Problem: find the biaxial strain in the (001) plane at which the minimum optical phonon frequency of AlCl3 (C2/m) reaches 110.60 cm⁻¹ within 0.60 cm⁻¹. The minimum optical phonon frequency is calculated with PBE+D3(BJ) in VASP. Runs can be performed at -2, -1, 0, +1 and +2 %, and at no other setting.

Starting at 0 %, the result is 113.85 cm⁻¹. The value is above the target. To find which way the setting must move, a second run is made at −1 %, which gives 117.08 cm⁻¹. From the last two runs a linear estimate gives about +1.0 %, so the next run is at +1 %, the nearest setting to it. It returns 110.63 cm⁻¹. The tolerance is met, and no further runs are needed. The search took three runs.